The question here is at which pressure the mean nearest-neighbour distance of MgAg (CsCl type) reaches 2.75 Å, within 0.01 Å. We answer it with PET-MAD-S 1.6 calculations in UPET. Runs can only be done at the following settings: 0, 5, 10 and 15 GPa.

The first run, at 0 GPa, gives 2.86 Å. The value so far is too high. Since pressure usually brings the atoms closer together, the next setting to try is 5 GPa, and it gives 2.80 Å. A linear estimate based on the last two runs lands at about 9.2 GPa. The run at the nearest setting, 10 GPa, gives 2.75 Å. The target of 2.75 Å is met within the tolerance, and the search ends here.

The table below collects every run from this page, in the order they were made.

```
pressure (GPa)  mean nearest-neighbour distance (Å)
0                                              2.86
5                                              2.80
10                                             2.75
```